For CuI (zinc blende), the aim is to find the share of Cu replaced by Ag at which the longitudinal speed of sound becomes 2.930 km/s, within 0.030 km/s. This was done with PBEsol, using VASP. Keep in mind that we can run it at 0, 25, 50, 75 and 100 %, and at no other setting.

The first setting tried was 100 %, and it gave 2.711 km/s.
The first run was at one end of the available settings, and its result came out too low. That leaves only the settings on one side, so the next run used 50 %, which gives 3.028 km/s.
A straight line through the last two runs reaches the target at about 65 %. The nearest setting available is 75 %, which gave 2.858 km/s.
So no available setting works here. The results for the neighbouring settings 50 % and 75 % bracket 2.930 km/s, but both miss the tolerance. 75 % is the closer one, giving 2.858 km/s. If we join the two results with a straight line, it reaches 2.930 km/s at about 64 %.